The Young's modulus of crystals that contain nitrogen: locating a target value

Among 11 crystals that contain nitrogen, one is to be found whose Young's modulus equals 82.75 GPa within a tolerance of 10.00 GPa. The candidates are calculated one after another, with PET-MAD-S 1.6 in UPET 0.3.1. Earlier calculations give the formation energy of the candidates, which is tabulated below.

| candidate | formation energy (eV/atom) |
|---|---|
| La5AsN4 (C2/m) | -1.5817 |
| AlGa5As2N4 (P3m1) | -0.3364 |
| Zr3Hf3CN5 (Cm) | -1.7918 |
| ZrTaNbN3 (C2/m) | -1.3725 |
| Ti2Nb2CN3 (I4/mmm) | -1.4231 |
| Ga2In4As4PN (C222) | -0.2869 |
| Sc2Ga2InN5 (R-3m) | -0.9336 |
| Ta5NbN3 (Cm) | -1.0554 |
| Ta2Nb5VN8 (P3m1) | -0.9487 |
| YSc2InN4 (I-4m2) | -1.5553 |
| Ta2MoN3 (P-6m2) | -1.0133 |

Earlier results for crystals that contain nitrogen show a tendency for a higher formation energy to go with a lower Young's modulus, and this tendency guides the search.

A first calculation is made for AlGa5As2N4, giving 151.56 GPa. A value above the target calls for a crystal with a higher formation energy. The choice falls on Ga2In4As4PN (-0.2869 eV/atom), which yields 88.12 GPa. The search is concluded here, as this crystal gives the required value.